A crystal with the wanted minimum direct gap among crystals of two elements

Using revPBE in FLEUR, we calculate the minimum direct gap of 12 crystals of two elements one by one until one reaches 6.26 eV within 0.20 eV. Relaxation of the structures was done earlier, with r2SCAN. Each candidate's mean atomic mass is known beforehand:

```
candidate,mean atomic mass (u)
SiO2 (rutile),20.03
CdTe (zinc blende),120.00
InP (zinc blende),72.90
HfO2 (rutile),70.16
GeTe (R3m),100.11
SrSe (rock salt),83.30
CuBr (zinc blende),71.72
CuI (zinc blende),95.22
SiO2 (P6_222),20.03
Rb2Te (antifluorite),99.51
Rb2S (antifluorite),67.67
LaI3 (P6_3/m),129.90
```

Among crystals of two elements, a higher mean atomic mass has mostly gone with a smaller minimum direct gap in earlier results, and the choice follows this. The first candidate is CdTe, with a minimum direct gap of 0.78 eV. Below target. The next candidate, SiO2 (P6_222), has a lower mean atomic mass of 20.03 u and gives 6.13 eV. This crystal is therefore the one looked for. Search complete after two runs.